### Locating a prescribed change in volume per atom within zirconium-doped crystals that contain iridium

There are 8 zirconium-doped crystals that contain iridium to choose from. We look for one with a change in volume per atom of 1.28 %, within 0.04 %, calculating one candidate at a time with PBEsol in the unnamed code. The distance to the site's neighbours of each candidate has been calculated before. The table that follows reports these results.

```json
[
  {"candidate": "Sc4Ir7Si6", "crystal structure": "Im-3m", "defect": "Zr-doped, cell of 34 atoms", "mean distance to neighbours (Å)": 2.86},
  {"candidate": "Ir", "crystal structure": "fcc", "defect": "Zr-doped, cell of 27 atoms", "mean distance to neighbours (Å)": 2.72},
  {"candidate": "TiIr3", "crystal structure": "Cu3Au type", "defect": "Zr-doped, cell of 32 atoms", "mean distance to neighbours (Å)": 2.76},
  {"candidate": "NbIr", "crystal structure": "P4/mmm", "defect": "Zr-doped, cell of 32 atoms", "mean distance to neighbours (Å)": 2.86},
  {"candidate": "Ti2PtIrSi4", "crystal structure": "Pm", "defect": "Zr-doped, cell of 32 atoms", "mean distance to neighbours (Å)": 2.65},
  {"candidate": "LaIr3Ge2", "crystal structure": "P6/mmm", "defect": "Zr-doped, cell of 36 atoms", "mean distance to neighbours (Å)": 3.37},
  {"candidate": "Sc4Zn2CuIr", "crystal structure": "R-3m", "defect": "Zr-doped, cell of 32 atoms", "mean distance to neighbours (Å)": 2.81},
  {"candidate": "IrO2", "crystal structure": "P4_2/mnm", "defect": "Zr-doped, cell of 24 atoms", "mean distance to neighbours (Å)": 2.05}
]
```

Among zirconium-doped crystals that contain iridium, a larger distance to the site's neighbours has in earlier results mostly gone together with a smaller change in volume per atom. The search draws on this tendency.

1. For Zr-doped IrO2, the first candidate, the calculation yields 2.83 %.
2. Since the value is too high, the next candidate should have a larger distance to the site's neighbours. For Zr-doped Ir (2.72 Å), the result is 1.26 %.

This meets the target of 1.28 % within the tolerance. The crystal sought has been found after two runs.